Calculations with PET-OMat-S in UPET 0.3.1 are used to identify which of 11 crystals that contain boron has a maximum zone-centre phonon frequency without LO shift of 622.50 cm⁻¹, to within 20.00 cm⁻¹. They are done one candidate at a time.

For each candidate, the bulk modulus has already been calculated. These values are collected in the following table.

| candidate | structure | bulk modulus (GPa) |
|---|---|---|
| GaB3Sb2AsP | Pm | 92.0 |
| In2B2AsP3 | Pm | 63.2 |
| TiB2 | P6/mmm | 247.9 |
| InB4P5 | Cm | 123.4 |
| GaInBAs3 | Imm2 | 70.1 |
| In2BSb2As | I-4m2 | 53.8 |
| MnFe3B2 | Fmm2 | 155.4 |
| Sc3InB | Pm-3m | 75.9 |
| Al2BAs2P | P3m1 | 83.8 |
| AlBO3 | R-3c | 199.7 |
| InBSbP | R3m | 68.0 |

Since earlier results for crystals that contain boron show that a higher bulk modulus mostly comes with a higher maximum zone-centre phonon frequency without LO shift, the candidates are chosen with this in mind. For Sc3InB, taken first, the result is 414.95 cm⁻¹. The result falls short of the target. The next candidate therefore has a higher bulk modulus: InB4P5 (123.4 GPa), which gives 734.16 cm⁻¹. A linear estimate from the last two results suggests a bulk modulus of about 106.8 GPa. The closest remaining candidate is GaB3Sb2AsP, at 92.0 GPa, which yields 618.93 cm⁻¹. This agrees with the target of 622.50 cm⁻¹ within the tolerance, which identifies the crystal sought after three runs.